Calculations with PBE in CP2K show at which strain along [010] under uniaxial stress the uniaxial stress of TiNbSi2 (Pmmm) comes to −3.3 GPa, within 0.5 GPa. The available settings are -3, -1.5, +1.5 and +3 %. No others can be used.

The first run, at +1.5 %, gives 2.1 GPa.
The current result is too high. Because more stretching needs more tensile stress, the search turned to −3 %, which gave −4.7 GPa.
A linear estimate from the last two runs points to about −2.1 %. We run the closest setting, −1.5 %, and get −2.3 GPa.
Two neighbouring settings, −3 % and −1.5 %, bracket the target of −3.3 GPa. Their results both fall outside the tolerance. No other settings lie between them. The best is −1.5 %, with −2.3 GPa. Interpolating in a straight line gives about −2.1 %.